This section determines which biaxial strain in the (0001) plane brings the minimum direct gap of AlF3 (R-3c) to 7.75 eV within 0.02 eV, using PBEsol+D3 in GPAW 26.7.0. All calculations start from structures relaxed beforehand with PBEsol. Calculations are available only at -3, -1.5, 0, +1.5 and +3 %.

The initial run is made at 0 % and gives 7.68 eV. A value below the target after one run leaves the direction open, so the next run is placed at −3 %. The result is 7.84 eV. A linear estimate from the last two runs places the target near −1.3 %. The closest setting that can be used is −1.5 %, and it yields 7.76 eV. This meets the target 7.75 eV within the tolerance, and no further run is needed.

The following table summarises every run discussed above, listed in the order of execution.

| strain (%) | minimum direct gap (eV) |
|---|---|
| 0 | 7.68 |
| −3 | 7.84 |
| −1.5 | 7.76 |